Which strain along [100] under uniaxial stress brings the transverse strain of Si2GeO6 (C222) to −0.44 %, within 0.06 %? PBE calculations in VASP are made at several settings to find out. The available settings are limited to -1.6, -0.8, +0.8 and +1.6 %.

At +0.8 %, the first result is −0.28 %. So far the value was too high. The next setting, +1.6 %, lies on the side indicated by the fact that a crystal that is stretched in one direction usually shrinks across it. Its result was −0.56 %. No available setting meets the target of −0.44 %. The results for the neighbouring settings +0.8 % and +1.6 % bracket it, but both lie outside the tolerance. +1.6 % comes closest, at −0.56 %. A straight line between the two results crosses the target near +1.26 %.